Which of 16 point defects in crystals that contain oxygen has a maximum atomic orbital moment of 0.034 μB, within 0.002 μB? Candidates are calculated one by one with PBEsol+SOC in VASP. Geometries were taken from HSE06 relaxations done before these calculations.

Known from earlier calculations, the maximum atomic spin moment values of the candidates are as follows.

| candidate | crystal structure | defect | max. spin moment of an atom (μB) |
|---|---|---|---|
| Li2O | Pnma | P-doped, cell of 48 atoms | 0.30 |
| PbTiO3 | P4mm | 25% V | 0.89 |
| Li3PO4 | Pmn2_1 | Br-doped, cell of 32 atoms | 0.26 |
| PdN2O6 | – | N vacancy, sheet, cell of 35 atoms | 0.32 |
| BaMoO4 | I4_1/a | Ti-doped, cell of 24 atoms | 0.56 |
| MgWO4 | P2/c | P-doped, cell of 24 atoms | 0.55 |
| LaTaO4 | Cmc2_1 | Sn-doped, cell of 24 atoms | 0.50 |
| ScVO4 | I4_1/a | In-doped, cell of 24 atoms | 0.51 |
| Al4Bi2O9 | Pbam | Ti-doped, cell of 30 atoms | 0.75 |
| HfSiO4 | I4_1/amd | 25% V | 1.00 |
| MgAl2O4 | Cmcm | Ni-doped, cell of 70 atoms | 0.72 |
| SnO2 | P4_2/mnm | As-doped, cell of 24 atoms | 0.35 |
| LiH3C3N3ClO3 | R3m | S-doped, cell of 56 atoms | 0.50 |
| La2MgHfO6 | P2_1/c | 8.33% N | 0.49 |
| Li3NbO4 | I-43m | N-doped, cell of 32 atoms | 0.46 |
| HfO2 | P4_2/nmc | Cr-doped, cell of 24 atoms | 1.84 |

Among point defects in crystals that contain oxygen, those with a larger maximum atomic spin moment mostly have a larger maximum atomic orbital moment, according to earlier results. The choice follows that.

To begin, As-doped SnO2 was calculated. It gives 0.006 μB.

Below target, so PbTiO3 with 25% V is chosen for its larger maximum atomic spin moment of 0.89 μB. It yields 0.043 μB.

The last two points suggest, on a straight line, a maximum atomic spin moment of about 0.76 μB. With 0.75 μB, Ti-doped Al4Bi2O9 is the closest remaining choice, giving 0.043 μB.

Above target, so Ti-doped BaMoO4 is chosen for its smaller maximum atomic spin moment of 0.56 μB. It yields 0.003 μB.

Joining the last two results by a straight line points to a maximum atomic spin moment of roughly 0.71 μB. Ni-doped MgAl2O4 lies nearest with 0.72 μB and yields 0.034 μB.

That matches 0.034 μB within the tolerance, so this is the crystal.